Runs with WC in GPAW 26.7.0 are used to pin down the biaxial strain in the (11-20) plane at which the band gap of ZnO (wurtzite) equals 0.446 eV, to within 0.009 eV. The crystal structures had been relaxed beforehand with PBE. Runs can only be done at -3, -1.5, 0, +1.5 and +3 %. Nothing in between is available.

A first calculation at 0 % comes out at 0.619 eV. The value is above the target. With only one point the direction is unknown, so we try +3 %, which gives 0.446 eV. This meets the target of 0.446 eV to within the tolerance, and the search ends.